**Picking a crystal from films with (100) faces that contain phosphorus by its work function**

Among 12 films with (100) faces that contain phosphorus, the search looks for one whose work function comes to 4.10 eV, give or take 0.06 eV, calculating candidates one by one with PBEsol in GPAW 26.7.0.

Earlier calculations already provide the mean nearest-neighbour distance of each candidate, listed in the table below.

```
candidate,crystal structure,film,mean nearest-neighbour distance (Å)
CsMnP(100),P4/nmm,5.7 Å,2.62
MoP2(100),C2/m,14.7 Å,2.39
CeIr2P2(100),P4/nmm,8.2 Å,2.46
WP(100),Pnma,8.5 Å,2.43
Mo2AsP(100),Pmn2_1,6.5 Å,2.39
Co3BP2(100),–,"8 Å, B at the surface",2.10
SrPd2P2(100),I4/mmm,8.4 Å,2.48
Ta3SbAs2P3(100),–,"12 Å, Sb at the surface",2.56
Mn3AsP2(100),–,"8 Å, As at the surface",2.30
CrP(100),–,"8 Å, P at the surface",2.29
SrSnP(100),P4/nmm,8.6 Å,2.62
Mn3P2Te(100),–,"8 Å, Te at the surface",2.34
```

In earlier calculations on films with (100) faces that contain phosphorus, a larger mean nearest-neighbour distance has mostly been accompanied by a smaller work function, which gives the search a sensible direction. The first candidate is Mn3AsP2(100), and its work function comes out at 4.72 eV. Since the value is above the target, the search moves to a crystal with a larger mean nearest-neighbour distance, namely MoP2(100) (2.39 Å), which gives 4.63 eV. That is too high, so the next candidate should have a larger mean nearest-neighbour distance: CeIr2P2(100), with 2.46 Å. It gives 4.09 eV. This result is close enough to the target of 4.10 eV, which makes this crystal the one sought.